Among 9 crystals that contain nitrogen, the aim is to find one whose minimum direct gap equals 1.7 eV to within 0.1 eV. Candidates are calculated one after another with HSE06@PBE in GPAW. The structures were taken from an earlier relaxation with r2SCAN.

The table below lists each candidate together with its mean atomic mass, which is known beforehand.

```
candidate,structure,mean atomic mass (u)
AlGaIn6N8,P3m1,56
B2PN,R3m,17
SrGe6N8,Imm2,42
SrZn2N2,P-3m1,49
Al5In3N8,P3m1,37
CaMgNF,I-4m2,24
AlB3P2N2,Cm,19
GaAl3N4,P-4m2,26
SnH5CI3N2,Amm2,45
```

Within crystals that contain nitrogen, earlier results link a higher mean atomic mass to a smaller value of minimum direct gap in most cases. The candidates are chosen accordingly.

1. Starting with GaAl3N4, the minimum direct gap is found to be 4.6 eV.
2. This result is too high, so the next candidate has a higher mean atomic mass: AlGaIn6N8, with 56 u. It gives 1.3 eV.
3. A linear estimate from the last two results puts the target near a mean atomic mass of 52 u. The nearest remaining candidate is SrZn2N2 (49 u), which yields 1.7 eV.

This crystal matches the target 1.7 eV, so the search stops here after three runs.